A search was made among 8 crystals of space group R3m for a minimum direct gap of 0.76 eV, within 0.07 eV, with each candidate calculated in turn using PW91 in VASP 6.6.1.

Earlier calculations had already provided the formation energy for each candidate, as shown below.

```
candidate    formation energy (eV/atom)
Al3In2Sb5                         -0.16
Cd2SnPb2Se5                       -0.52
Cd2SnPb2S5                        -0.51
Si6GeSn                            0.08
Al2SbP                            -0.35
ZrTiPb2O6                         -2.48
GeTe                              -0.10
Al2AsP                            -0.59
```

The choice of candidates was guided by earlier results for crystals of space group R3m, in which the minimum direct gap was mostly smaller where the formation energy was higher. The first calculation, for ZrTiPb2O6, yielded 2.78 eV. Being too high, the result led to the choice of Al2AsP, a crystal with a higher formation energy of -0.59 eV/atom, which yielded 2.12 eV. To lower the result, a candidate with a higher formation energy was selected, namely Si6GeSn (0.08 eV/atom). It gave 0.25 eV. By a linear estimate from the two latest results, the target corresponds to a formation energy of about -0.10 eV/atom. The closest remaining candidate, GeTe at -0.10 eV/atom, yielded 0.76 eV. This result identified the crystal that had been sought, after four runs.